Locating the biaxial strain in the (111) plane at which YN (rock salt) reached the desired volume per atom

For YN (rock salt), the aim was to find the biaxial strain in the (111) plane at which the volume per atom came to 14.43 Å³, to within 0.02 Å³. This was done by calculations with revTPSS, using VASP. Only the settings -1.5, -1, -0.5 and 0 % were open to calculation.

The first run, at -0.5 %, gave 14.55 Å³.
So far the result had been too high. It is known that stretching a crystal usually gives it more volume. The search therefore moved to -1 %, and this gave 14.44 Å³.
With 14.44 Å³ at -1 %, the target was met, and no further runs were needed. The search had taken two runs.